We look for the biaxial strain in the (001) plane at which Si3N4 (Fd-3m) has a maximum zone-centre phonon frequency without LO shift of 943.97 cm⁻¹ (to within 2.00 cm⁻¹), using PBE in VASP. Runs can be performed at -1, -0.5, 0, +0.5 and +1 %, but not at any intermediate setting.

We start at 0 %, which gives 935.86 cm⁻¹. Too low so far. To see which way to move, we add a run at -1 %, giving 953.22 cm⁻¹.

Fitting a straight line to the last two runs gives about -0.47 %. Running at -0.5 %, the nearest setting, yields 944.38 cm⁻¹. With 944.38 cm⁻¹ at -0.5 %, the target of 943.97 cm⁻¹ is reached. In all, three runs were needed.